Among 14 crystals of space group I4/mcm, one with a volume per atom of 9.9 Å³ (tolerance 0.3 Å³) is sought. Candidates are calculated one by one using PBE in VASP.

For guidance, the mean atomic mass of each candidate is known and tabulated here.

| candidate | mean atomic mass (u) |
|---|---|
| Tl2Pt | 201.28 |
| Fe4CoGeC2 | 47.37 |
| Ta4CrSiGe2 | 118.64 |
| LuCo9Si4 | 58.41 |
| KGa2Ni4 | 59.05 |
| SrHfO3 | 62.82 |
| YCo9Si4 | 52.26 |
| Cr4PdPC2 | 46.18 |
| Ta5Ge3 | 140.33 |
| PbZrO3 | 69.28 |
| Ni2Ir | 103.20 |
| PrCo9Si4 | 55.97 |
| Cr5SiB2 | 38.71 |
| MgMnGe4 | 61.63 |

For crystals of space group I4/mcm, earlier results link a higher mean atomic mass to a mostly larger volume per atom. The next candidate is chosen on that basis. First candidate: Cr4PdPC2. Calculated volume per atom: 10.3 Å³. The value exceeds the target. Next is Cr5SiB2, which has a lower mean atomic mass (38.71 u). Result: 10.1 Å³. This crystal meets the target, and no further candidates need to be checked.